### Searching among crystals of space group P4/mmm that contain sulfur for a crystal with a chosen transverse speed of sound

Target for this search: a transverse speed of sound of 2.069 km/s, within 0.070 km/s, among 13 crystals of space group P4/mmm that contain sulfur. Candidates are calculated in turn with PBEsol in GPAW. Each candidate comes with a known mean atomic mass, listed here.

| candidate | mean atomic mass (u) |
|---|---|
| PbSnS2 | 97.51 |
| CdSnS2 | 73.81 |
| MgPbS2 | 73.91 |
| GaCuS2 | 49.35 |
| BaTiSO2 | 49.85 |
| Pb2SeS | 131.36 |
| CaHfSO2 | 56.53 |
| Ge4Se3S | 69.94 |
| CaMgS2 | 32.13 |
| Ge2SeS | 64.07 |
| Sr2SeS | 71.57 |
| SrMgS2 | 44.01 |
| TaSF2 | 62.75 |

Guiding the choice is a rule from earlier results for crystals of space group P4/mmm that contain sulfur: as mean atomic mass rises, transverse speed of sound mostly falls. A first calculation on CaMgS2 yields 4.150 km/s. Since the result is too high, PbSnS2 is chosen next for its higher mean atomic mass of 97.51 u, and it gives 2.220 km/s. Since the result is above the target, Pb2SeS is chosen next for its higher mean atomic mass of 131.36 u. Its result is 1.948 km/s. After three runs, the search has not found the wanted crystal. The results so far, together with the rule that guided the search, place its mean atomic mass between 97.51 u and 131.36 u, yet none of the untried candidates falls in that range. The closest result came from Pb2SeS, with 1.948 km/s.